### A search among crystals that contain indium for a prescribed band gap

Among 9 crystals that contain indium, a crystal is sought whose band gap equals 0.8 eV to within 0.1 eV. Candidates are calculated one after the other with r2SCAN in GPAW 26.7.0.

For each candidate, the formation energy has been obtained in earlier calculations. These values are as follows.

\begin{tabular}{lr}
\hline
candidate & formation energy (eV/atom) \\
\hline
Al3In3As5P (Cm) & -0.503 \\
ZnIn2Se4 (P-42m) & -0.756 \\
In5Ag4Au2Sn (Cm) & -0.030 \\
InAg (R-3m) & 0.008 \\
LaIn2 (Imma) & -0.681 \\
In3AsP2 (I4/mmm) & -0.121 \\
Sr7CaIn2Bi2 (Fmm2) & -0.632 \\
Cs3RbLi2In2Cl12 (R3m) & -1.957 \\
ScIn2N3 (P3m1) & -0.691 \\
\hline
\end{tabular}

Within crystals that contain indium, earlier results show a smaller band gap mostly accompanying a higher formation energy, which guides the selection.

1. For ZnIn2Se4, the first candidate, the calculated band gap is 1.4 eV.
2. The result lies above the target. Moving to a higher formation energy, the next candidate is Al3In3As5P, at -0.503 eV/atom, and it gives 1.2 eV.
3. A straight line through the last two results puts the target at a formation energy of about 0.003 eV/atom. Of those left, InAg comes nearest (0.008 eV/atom), and it gives 0.0 eV.
4. A straight line through the last two results puts the target at a formation energy of about -0.333 eV/atom. In3AsP2 comes nearest among those left, at -0.121 eV/atom. It gives 0.0 eV.

The search ends here without a match. Taken together with the guiding rule, the results so far place the formation energy of the wanted crystal between -0.503 eV/atom and -0.121 eV/atom, yet none of the untried candidates falls in this interval. The closest result, obtained after four runs, was that of Al3In3As5P, at 1.2 eV.